## Cd2Sb2O7 (Fd-3m): reaching a set minimum direct gap by adjusting biaxial strain in the (001) plane

My target is a minimum direct gap of 0.66 eV for Cd2Sb2O7 (Fd-3m), with a tolerance of 0.01 eV. I vary the biaxial strain in the (001) plane and calculate each setting with PBE in GPAW. My runs are restricted to -3, -2, -1 and 0 %.

I started at 0 %, which gives 0.54 eV.

First run: extreme setting, value too low. Remaining settings lie on one side. Run at -2 % gives 0.66 eV. Since this is within the tolerance, no further runs were needed.